## Notes on pressure and the target lattice parameter c of ZnPb3S4 (R-3m)

Goal for ZnPb3S4 (R-3m): find the pressure that gives a lattice parameter c of 39.1351 Å, to within 0.0400 Å. Runs are done in VASP at the PBEsol level. Runs can be done only at 0, 2, 4 and 6 GPa.

Starting at 0 GPa, the calculation gives 39.7626 Å.

So far the value is too high. Known from physics: pressure usually shortens the lattice parameters. Next run uses 4 GPa and gives 39.2207 Å.

Moving further in the same direction, to 6 GPa, gives 39.0440 Å.

Neither 4 GPa nor 6 GPa comes within the tolerance, though 39.1351 Å lies between their results and no setting lies between them. Nearest: 4 GPa, with 39.2207 Å. Drawing a straight line between the results gives about 5.0 GPa.